For In2CdO4 (spinel), find the share of In replaced by Al that gives a band gap of 2.61 eV, within 0.07 eV. Method HSE06@PBE, program GPAW 26.7.0. The input structures are PBE relaxed structures. The settings are limited to 0, 25, 50, 75 and 100 %.

The first setting, 100 %, gives 4.22 eV. Too high at the first run, which used the outermost setting. The next run therefore uses 75 % and gives 3.30 eV. A straight line through the last two runs reaches the target near 56 %. The nearest available setting is 50 %, which gives 2.83 eV. Moving further the same way, to 25 %: 2.47 eV. Between 25 % and 50 % the result crosses the target of 2.61 eV, but both miss the tolerance, and there is no setting between them. Best result: 2.47 eV, for 25 %. A straight line between the two reaches the target near 35 %.